### Searching among crystals of three elements for a given band gap

The search looks among 11 crystals of three elements for one with a band gap of 4.8 eV, to within 0.1 eV. Candidates are calculated one after the other with G0W0@PBEsol in VASP 6.6.1. The crystal structures had been relaxed with PBEsol before these calculations. The mean atomic mass of each candidate is already known and is listed below:

| candidate | structure | mean atomic mass (u) |
|---|---|---|
| Ga3AlAs4 | P-43m | 66.98 |
| GeSiC2 | P-4m2 | 31.18 |
| ZnGeN2 | R-3m | 41.51 |
| GaInN2 | P3m1 | 53.14 |
| KZnAs | P-6m2 | 59.80 |
| KLiTe | P4/nmm | 57.88 |
| AlBN2 | C2 | 16.45 |
| Si3Ge4Sn | P-43m | 61.69 |
| ScAgO2 | P6_3/mmc | 46.21 |
| NaLiS | half-Heusler | 20.66 |
| BaGeO3 | Amm2 | 51.59 |

The choice is guided by a trend seen in earlier results for crystals of three elements: those with a higher mean atomic mass mostly show a smaller band gap. The first candidate is ScAgO2, with a band gap of 3.5 eV. To bring the value up, a crystal with a lower mean atomic mass is chosen: NaLiS, at 20.66 u. It gives 4.8 eV. With this result the target is met, and the search among the crystals is complete.